**Screening crystals of space group P-31m for a given Debye temperature**

Target: Debye temperature = 616.80 K ± 10.00 K. Candidates: 10 crystals of space group P-31m. Method: PET-OMat-S in UPET, one candidate per run.

Values of volume per atom for the candidates, from earlier calculations:

```
candidate  volume per atom (Å³)
SrPd2O6                  14.296
MnAs2O6                  10.984
CaIr2O6                  13.321
CaCo2O6                  11.523
Nb6C5N                   11.301
NiAs2O6                  10.223
PdAs2O6                  11.107
Mn2Ir7                   14.126
CdP2O6                   10.098
Pd2Ir7                   14.653
```

The choice is guided by earlier results for crystals of space group P-31m, in which a larger volume per atom was mostly accompanied by a lower Debye temperature. Calculation begins with MnAs2O6, which gives 536.16 K. Since the value lies below the target, CdP2O6 is chosen for its smaller volume per atom of 10.098 Å³. It yields 611.48 K. With this result the crystal matches the target of 616.80 K within the tolerance, and the search stops.